The task is to find, among 13 crystals of space group Pmm2, one with a maximum zone-centre phonon frequency without LO shift within 20 cm⁻¹ of 226 cm⁻¹. Each candidate requires a separate r2SCAN calculation in VASP. The table lists the volume per atom of each candidate as obtained in earlier calculations.

| candidate | volume per atom (Å³) |
|---|---|
| In3As2P | 27.542 |
| Al4AsP3 | 21.048 |
| LuZrHf2 | 23.811 |
| NbCd2SbAs4 | 28.334 |
| CdPbTeSe | 37.423 |
| TaNb3As2P2 | 16.704 |
| VCd2SbAs4 | 27.002 |
| GaInAsP | 24.171 |
| TaCd2SbAs4 | 28.326 |
| InBSbP | 21.492 |
| GaIn3SbAs3 | 28.605 |
| ScCuTeS | 21.718 |
| In3BAs2P2 | 22.877 |

For crystals of space group Pmm2, earlier results indicate that the maximum zone-centre phonon frequency without LO shift is mostly lower where the volume per atom is larger. The search uses this as a guide.

Run 1: In3BAs2P2, 585 cm⁻¹.

The result exceeds the target. The next candidate has a larger volume per atom: GaIn3SbAs3 (28.605 Å³), giving 235 cm⁻¹.

With this result the crystal matches the target of 226 cm⁻¹ within the tolerance, and the search stops.